Calculations with LDA, carried out in VASP for one candidate after another, are used to find which of 13 crystals that contain phosphorus has a maximum zone-centre phonon frequency without LO shift of 545.9 cm⁻¹ within 9.0 cm⁻¹. As a starting point, the mean nearest-neighbour distance of each candidate is taken from earlier calculations and shown in the table.

```json
[
  {"candidate": "AlGa3SbP3", "structure": "Pmm2", "mean nearest-neighbour distance (Å)": 2.3895},
  {"candidate": "Al2InBP4", "structure": "Pm", "mean nearest-neighbour distance (Å)": 2.1875},
  {"candidate": "Al3SbAsP", "structure": "P3m1", "mean nearest-neighbour distance (Å)": 2.4359},
  {"candidate": "In4Sb3P", "structure": "P-43m", "mean nearest-neighbour distance (Å)": 2.6597},
  {"candidate": "NaMgP", "structure": "P6_3mc", "mean nearest-neighbour distance (Å)": 2.6111},
  {"candidate": "Al2GaP3", "structure": "P3m1", "mean nearest-neighbour distance (Å)": 2.3476},
  {"candidate": "In3SbP2", "structure": "P3m1", "mean nearest-neighbour distance (Å)": 2.5666},
  {"candidate": "CaFe2AsP", "structure": "I4mm", "mean nearest-neighbour distance (Å)": 2.3526},
  {"candidate": "AlIn3P4", "structure": "P-43m", "mean nearest-neighbour distance (Å)": 2.4286},
  {"candidate": "Al2Ga2InP5", "structure": "Imm2", "mean nearest-neighbour distance (Å)": 2.3673},
  {"candidate": "Na3PS4", "structure": "P-42_1c", "mean nearest-neighbour distance (Å)": 2.3247},
  {"candidate": "Ga3AsP2", "structure": "P3m1", "mean nearest-neighbour distance (Å)": 2.3491},
  {"candidate": "GaIn2P3", "structure": "I-4m2", "mean nearest-neighbour distance (Å)": 2.4409}
]
```

In the search that follows, one guide is the trend seen earlier for crystals that contain phosphorus: where the mean nearest-neighbour distance is larger, the maximum zone-centre phonon frequency without LO shift is mostly lower.

A first calculation, for AlGa3SbP3, yields a maximum zone-centre phonon frequency without LO shift of 419.8 cm⁻¹. This is too low, so a crystal with a smaller mean nearest-neighbour distance comes next: Al2InBP4, with 2.1875 Å. It gives 645.5 cm⁻¹. The linear estimate from the last two results is a mean nearest-neighbour distance of about 2.2766 Å. Closest to this among those left is Na3PS4 at 2.3247 Å, giving 551.1 cm⁻¹. With this result inside the tolerance, the search among the crystals stops here.